Which of 11 crystals that contain scandium has an effective hole mass of 0.293 mₑ, within 0.030 mₑ? The effective hole mass is calculated with PBE in VASP, one candidate at a time. From previous calculations, the band gap of every candidate is known. The table lists them.

\begin{tabular}{lr}
\hline
candidate & band gap (eV) \\
\hline
Sc5AlN6 (P-6m2) & 0.80 \\
LuScTa2O8 (Cm) & 3.63 \\
Sc2AlGaIn2N6 (Pm) & 1.58 \\
YSc6InN8 (Cmmm) & 0.45 \\
Sc3InN4 (P-6m2) & 1.18 \\
Y3Sc2Al6InN12 (P31m) & 1.97 \\
YScGaN3 (Pm) & 1.07 \\
ScAlIn2N4 (P3m1) & 0.91 \\
Sc2AlN3 (Immm) & 0.50 \\
Sc2AlN3 (R3) & 1.83 \\
LaScAl2O6 (P4/mmm) & 1.95 \\
\hline
\end{tabular}

In earlier results for crystals that contain scandium, a larger effective hole mass mostly came with a larger band gap, so the band gap serves as a guide.

First up is Sc2AlGaIn2N6, which gives 0.669 mₑ.

Above target. Next is Sc3InN4, chosen for its smaller band gap (1.18 eV), and it gives 0.288 mₑ.

That matches 0.293 mₑ closely enough, so this crystal is the one.